The target is an ionisation energy of 5.40 eV for BN (single layer), within 0.02 eV, and the setting to be found is the share of B replaced by Al. All runs use revPBE in SIESTA. Calculations can be run only at the following settings: 0, 25, 50, 75 and 100 %.

The search begins at 50 %. The result is 5.50 eV. The value is too high, and a single run does not indicate the direction. A second run at 25 % therefore follows, and it gives 5.63 eV. Drawing a straight line through the last two results gives about 69 % for the target. The closest setting that can be run is 75 %. It gives 5.41 eV. That result is close enough to 5.40 eV, and the search stops.